Which of 14 crystals that contain tungsten has a volume per atom of 13.339 Å³, within 0.200 Å³? To answer this, we run MACE-MPA-0 calculations in MACE 0.3.16, one candidate at a time. The table below lists the known mean atomic mass of each candidate.

```
candidate  structure  mean atomic mass (u)
WMoN           I-4m2                    98
Rh3W        P6_3/mmc                   123
WGeO5           Amm2                    48
ZrVW2N2         Amm2                    90
Ti2NiWSi4         Pm                    56
WMo2Si6         C222                    60
IrW             Cmmm                   188
ZrWN2           R-3m                    76
CoRu2W        P4/mmm                   111
TaW             Cmmm                   182
TiW             Cmmm                   116
FeNiW4B4        C2/m                    89
NbW             Amm2                   138
Sr2MgWO6        I4/m                    48
```

Earlier results for crystals that contain tungsten show that those with a higher mean atomic mass mostly have a larger volume per atom. I use this to guide the choice.

For the first candidate, ZrWN2, we obtain 11.155 Å³. To raise the result, we look for a crystal with a higher mean atomic mass. Rh3W, at 123 u, gives 14.404 Å³. Drawing a straight line through the last two points, we find the target at a mean atomic mass of roughly 108 u. We choose CoRu2W, whose mean atomic mass of 111 u lies closest, and obtain 13.509 Å³. The result falls within the tolerance, so this is the crystal the search is after.